The question is at which pressure the density of La2ScAlO6 (P4/mmm) reaches 6.112 g/cm³, within 0.010 g/cm³. I answered it with CHGNet 0.3.0 calculations in the chgnet package. The settings available to me are 0, 2, 4 and 8 GPa, and nothing in between.

Starting at 0 GPa, I got 5.987 g/cm³. The current value is too low. The relevant fact here is that pressure raises the density. Following it, the next setting is 4 GPa. That run gives 6.119 g/cm³. That is within the tolerance, so the search stops here.